Selection from crystals of two elements on the basis of Debye temperature

Which of 12 crystals of two elements has a Debye temperature of 421.27 K, within 10.00 K, was determined by calculating the Debye temperature of the candidates one by one with SevenNet-0 in SevenNet 0.13.0. For each candidate, the mean nearest-neighbour distance obtained in earlier calculations is summarized in the table below.

| candidate | structure | mean nearest-neighbour distance (Å) |
|---|---|---|
| SnO2 | I4_1/amd | 2.0873 |
| Si7Sn | P-4m2 | 2.3918 |
| Al2Co | P-3m1 | 2.4378 |
| TiN | rock salt | 2.1266 |
| FePd3 | Cu3Au type | 2.7570 |
| Rh2W | Cmcm | 2.7027 |
| NiPd | WC type | 2.6228 |
| FePd | NiAs type | 2.6608 |
| KPb2 | cubic Laves | 3.5943 |
| InP | zinc blende | 2.5795 |
| FeCo4 | I4/mmm | 2.4199 |
| Cu2Ge | antifluorite | 2.4534 |

Earlier results for crystals of two elements show that those with a larger mean nearest-neighbour distance mostly have a lower Debye temperature. This trend was used to guide the choice of candidates.

A value of 359.43 K was obtained for the first candidate, Al2Co. The result lay below the target. Accordingly, a candidate with a smaller mean nearest-neighbour distance was selected, namely Si7Sn (2.3918 Å), which gave 423.27 K. This crystal matches the target of 421.27 K within the tolerance and was accordingly taken as the result of the search.